## CdTe (wurtzite): adjusting thickness of a film with (10-10) faces to obtain a required band gap

The band gap of CdTe (wurtzite) is to be brought to 1.39 eV, within 0.03 eV, by adjusting the thickness of a film with (10-10) faces. All runs use PBEsol in GPAW. The admissible settings are limited to 4, 7.9, 11.9 and 15.9 Å.

The search begins at 4 Å, which gives 1.78 eV. An extreme setting was used for the first run, and the resulting value exceeded the target. The remaining settings all lie on one side of it. Of these, 11.9 Å came next and gave 1.25 eV. With the target bracketed by 4 Å and 11.9 Å, a setting in between, 7.9 Å, is chosen. The result is 1.40 eV. This meets the target within the tolerance. The search concludes after three runs.

The table below lists all runs described above, in the order in which they were carried out.

| thickness (Å) | band gap (eV) |
|---|---|
| 4 | 1.78 |
| 11.9 | 1.25 |
| 7.9 | 1.40 |